You wanted to know at which biaxial strain in the (110) plane Ba2HfTiO6 (P4/mmm) has a density of 7.733 g/cm³, to within 0.020 g/cm³. I ran PBEsol in Quantum ESPRESSO 7.5 at several settings to find out. The setup allows runs at -3.6, -2.4, -1.2 and 0 %, but not at any other setting.

The run at 0 % came first, with 7.350 g/cm³.

With the current value too low, and given that stretching a crystal usually lowers its density, the sensible next step was −1.2 %. It produced 7.474 g/cm³.

A linear estimate from the last two runs gives about −3.7 %. Running at −3.6 %, the nearest setting available, gave 7.722 g/cm³.

This lands close enough to the target of 7.733 g/cm³, and the search ended after three runs.